Calculations with PBEsol in VASP are used to find the biaxial strain in the (10-10) plane at which Li8SnO6 (R-3) has an in-plane stress of -1.838 GPa, to within 0.400 GPa. The choice is limited to -2, -1, +1 and +2 %, because runs were possible only at these settings.

The search begins at -2 %, and the result there is -4.252 GPa. Up to this point the value was too low. It is known that more stretching needs more tensile stress, so the search moved to +1 % and obtained 1.965 GPa.

A straight line through the last two runs reaches the target at about -0.8 %. The nearest available setting is -1 %, which gives -2.073 GPa. This meets the target within the tolerance, which ended the search.